For ScTlS2 (P6_3/mmc), what biaxial strain in the (10-10) plane gives a mean nearest-neighbour distance of 2.734 Å within 0.002 Å? Calculations with r2SCAN, done in the unnamed plane-wave code, will tell us. The available settings are -2, -1, 0, +1 and +2 %. Any answer therefore has to be one of these values.

We begin at 0 % and obtain 2.750 Å. The result so far is too high. Since stretching a crystal usually moves its atoms apart, the next setting should lie on the side that corrects this, so we ran -1 %, which gave 2.734 Å. This meets the target within the tolerance, and the search stops here. All together, two runs were made.